# Finding the share of Ga replaced by In that gives Al2Ga3As3P2 (Cm) a target lattice parameter b

We look for the share of Ga replaced by In at which Al2Ga3As3P2 (Cm) has a lattice parameter b of 4.062 Å, within 0.009 Å, using PET-OMAD-S calculations in UPET 0.3.1. Calculations are available only at the following settings: 0, 33.3, 66.7, 83.3 and 100 %.

The search begins at 100 %, with a result of 4.124 Å. Starting at an extreme setting gave a value above the target. The remaining candidates therefore all lie on one side, and 83.3 % is tried next. The result is 4.093 Å.

The linear estimate from the last two runs is about 67 %. We take 66.7 %, the nearest setting available, and obtain 4.062 Å. That falls within the tolerance, which ends the search. It took three runs in total.